One at a time, 13 films that contain calcium are calculated with PBE in VASP 6.6.1 until one has an ionisation energy of 5.418 eV, within 0.200 eV.

Each candidate has a known band gap from earlier calculations. They are as follows.

```
candidate          crystal structure                   film  band gap (eV)
CaF2(111)                   fluorite                  6.4 Å          6.503
CaClF(11-20)                P6_3/mmc                  3.9 Å          5.430
Ca4AsPI2(010)                   C2/m                  8.7 Å          1.381
CaCN2(11-20)                    R-3m                  7.4 Å          2.975
CaTiTeO2(11-20)                 P3m1                  7.3 Å          0.828
CaGa2GeTe(11-20)              P6_3mc                  8.5 Å          0.292
Ca2NCl(11-20)                  P-3m1                  7.2 Å          0.865
CaO(110)                   rock salt                  8.6 Å          1.976
CaMnO3(100)                     Pnma                  8.0 Å          0.246
SrCaSi(100)                     Pnma                  8.1 Å          0.178
SrCaCu2Sb2(11-20)              P-3m1                  9.0 Å          0.391
CaAl2Si2(11-20)                P-3m1                  8.3 Å          0.442
Ca2HF3(010)                        –  8 Å, H at the surface          3.221
```

Earlier results suggest a rule for films that contain calcium. Those with a larger band gap mostly show a higher ionisation energy, and the next candidate is picked accordingly.

First candidate: SrCaSi(100). It gives 2.214 eV.

That is too low, so next comes a crystal with a larger band gap: Ca2HF3(010), at 3.221 eV. It gives 5.397 eV.

This is the crystal that was looked for, so the search ends here.